## Density of Pd3As (I-4) as a function of biaxial strain in the (001) plane

The aim is to find the biaxial strain in the (001) plane at which Pd3As (I-4) has a density of 11.07 g/cm³ within 0.01 g/cm³, using PBEsol calculations in VASP 6.6.1. Runs are available only at -2, -1, 0, +1 and +2 %.

The search starts at 0 %, where the value is 10.95 g/cm³.

The current value is too low, and stretching a crystal usually lowers its density. This points to −1 % as the next setting. It gives 11.01 g/cm³.

A linear estimate from the last two runs puts the target near −2.0 %. The closest setting available is −2 %, and it yields 11.06 g/cm³.

The search is complete after three runs, since this value is within the tolerance.